# Finding the pressure that gives Al2CuIr (P4/mmm) a chosen mean nearest-neighbour distance

At which pressure does the mean nearest-neighbour distance of Al2CuIr (P4/mmm) reach 2.569 Å, within 0.002 Å? Calculations with PET-MAD-S 1.6 in UPET answer the question. Calculations are available only at 0, 2, 4 and 8 GPa.

The calculation at 0 GPa, the first in the series, gives 2.580 Å. The value found up to this point is too high. Pressure usually brings the atoms closer together, so the search moves to 2 GPa, where the result is 2.568 Å. Since the value is now within the tolerance, no further runs are needed. The search took two runs in all.